Locating the pressure at which LaS (rock salt) attains a prescribed density

The question here is at which pressure the density of LaS (rock salt) reaches 5.69 g/cm³, within 0.01 g/cm³, and calculations with PBE in SIESTA 5.4.2 are used to answer it. Runs are possible at no settings other than 0, 1, 2 and 3 GPa, so the question can be answered only to within the spacing of this set.

We begin at 3 GPa, where the calculation gives 5.72 g/cm³.

It is known that pressure raises the density. With the current value too high, this fixes the side on which the search must continue, and the run with 2 GPa returned 5.65 g/cm³. No available setting gives a result within the tolerance. The target 5.69 g/cm³ falls between the results for the neighbouring settings 2 GPa and 3 GPa, yet both remain too far from it. Of these, 3 GPa comes closest, at 5.72 g/cm³. Interpolating linearly between them, the target would be reached near 2.6 GPa.